Search for a given electron affinity among films with (001) faces that contain fluorine

The aim is to identify, among 8 films with (001) faces that contain fluorine, a crystal whose electron affinity is 4.0 eV within 0.1 eV. Calculations with PBE in VASP are performed on one candidate at a time. Previous calculations have established the mean nearest-neighbour distance of each candidate, and these values are summarized in the table.

```
candidate     crystal structure                     film  mean nearest-neighbour distance (Å)
KNa2F3(001)                   –   8 Å, Na at the surface                                2.472
Rb2K3F5(001)                  –  14 Å, Rb at the surface                                2.708
RbF(001)              rock salt                    8.6 Å                                2.844
KF(001)               rock salt                   13.6 Å                                2.692
K3Ag2F5(001)                  –  14 Å, Ag at the surface                                2.549
CaZnF4(001)              I4_1/a                    5.6 Å                                1.998
ZnF2(001)                rutile                    4.8 Å                                1.899
MgF2(001)                rutile                    4.6 Å                                1.908
```

The choice of candidates rests on earlier findings for films with (001) faces that contain fluorine, according to which their mean nearest-neighbour distances and electron affinities mostly vary in opposite directions.

The search begins with MgF2(001), for which the calculation gives 2.0 eV.

The value lies below the target. The next candidate is therefore ZnF2(001), with a smaller mean nearest-neighbour distance of 1.899 Å, and its calculation yields 4.1 eV.

The result matches the target of 4.0 eV, so this crystal is the one sought, found after two runs.